Using SevenNet 0.13.0 with SevenNet-0+D3(BJ), we calculate the maximum zone-centre phonon frequency without LO shift of 9 crystals of four elements one at a time until one comes within 20 cm⁻¹ of 207 cm⁻¹. Earlier calculations give the bulk modulus of each candidate, as listed below.

| candidate | structure | bulk modulus (GPa) |
|---|---|---|
| HfSiGe2O8 | C2/m | 219.4 |
| LiSn2BiO6 | P4/mmm | 159.0 |
| KLaSn2O6 | P4/mmm | 142.3 |
| BiSb3Te5Se | Cm | 42.7 |
| Ti2BrN2F | Pmm2 | 56.1 |
| BiSb3Te3S3 | Cm | 39.0 |
| La2LuAlO6 | R-3 | 160.7 |
| Ga2Tl2TeSe3 | P3m1 | 25.9 |
| Li6PIO5 | F-43m | 62.2 |

Earlier results for crystals of four elements show that those with a higher bulk modulus mostly have a higher maximum zone-centre phonon frequency without LO shift, which helps guide the choice here.

First up is LiSn2BiO6, which gives 812 cm⁻¹. With the result above the target, we try BiSb3Te3S3, whose bulk modulus of 39.0 GPa is lower. Its result is 232 cm⁻¹. A straight line through the last two results puts the target at a bulk modulus of about 33.8 GPa. Of the remaining candidates, Ga2Tl2TeSe3 (25.9 GPa) comes closest, and it gives 211 cm⁻¹. That makes it the crystal the search was after, and it ends after three runs.